# Selecting among crystals that contain oxygen by volume per atom

The aim was to identify which of 12 crystals that contain oxygen had a volume per atom of 23.3 Å³ within 0.3 Å³. Candidates were calculated one after the other with PBE in VASP.

Each candidate is listed below together with its known mean atomic mass.

```json
[
  {"candidate": "BaTiSnPbO6", "structure": "F-43m", "mean atomic mass (u)": 60.7},
  {"candidate": "MgHgO2", "structure": "Amm2", "mean atomic mass (u)": 64.2},
  {"candidate": "As2Te2O", "structure": "P4/nmm", "mean atomic mass (u)": 84.2},
  {"candidate": "VPb2SbO6", "structure": "Amm2", "mean atomic mass (u)": 68.3},
  {"candidate": "Hf3TiO8", "structure": "I-42m", "mean atomic mass (u)": 59.3},
  {"candidate": "La2TiRuO6", "structure": "R-3", "mean atomic mass (u)": 52.3},
  {"candidate": "Sr2RuSnO6", "structure": "P4/mbm", "mean atomic mass (u)": 49.1},
  {"candidate": "LuYO3", "structure": "P-3m1", "mean atomic mass (u)": 62.4},
  {"candidate": "Ca2VMnO6", "structure": "P4/mmm", "mean atomic mass (u)": 28.2},
  {"candidate": "LiRhO2", "structure": "Fd-3m", "mean atomic mass (u)": 35.5},
  {"candidate": "Ba2NiMoO6", "structure": "Fm-3m", "mean atomic mass (u)": 52.5},
  {"candidate": "Cu3AuSO", "structure": "R3m", "mean atomic mass (u)": 72.6}
]
```

The selection relied on a trend observed earlier for crystals that contain oxygen: where the mean atomic mass was higher, the volume per atom was mostly larger as well.

First, 13.3 Å³ was obtained for MgHgO2. Since the value fell short of the target, the next candidate was chosen with a higher mean atomic mass. The calculation for As2Te2O (84.2 u) yielded 23.4 Å³. This crystal was accordingly the one sought, and no further candidates were examined after two runs.